Task: among 13 crystals of space group P6_3/mmc that contain carbon, find one with a longitudinal speed of sound of 4.225 km/s, within 0.100 km/s. Each candidate is calculated separately with SevenNet-0 in SevenNet 0.13.0. Each candidate's mean atomic mass is given below. It does not need to be calculated:

| candidate | mean atomic mass (u) |
|---|---|
| Zr2InC | 77.32 |
| Zr2AlC | 55.36 |
| Zr2TlC | 99.71 |
| Hf2GaC | 109.68 |
| Ti2Mo2SiC3 | 43.97 |
| Zr2CO | 52.61 |
| Zr2GaC | 66.05 |
| Ta3Al3C5 | 62.17 |
| Zr2TeC | 80.51 |
| Nb3Al3C5 | 38.16 |
| Zr2SeC | 68.36 |
| Ti3Al3C5 | 25.87 |
| Zr2SnC | 78.29 |

To pick the next candidate, we use a trend seen in earlier results for crystals of space group P6_3/mmc that contain carbon: a higher mean atomic mass mostly comes with a lower longitudinal speed of sound.

1. We start with Zr2InC. Its longitudinal speed of sound comes out as 5.021 km/s.
2. Since the result is too high, we pick a crystal with a higher mean atomic mass, namely Zr2TlC (99.71 u), and get 4.215 km/s.

Since the result lies within the tolerance, the search is over and this crystal is the one sought.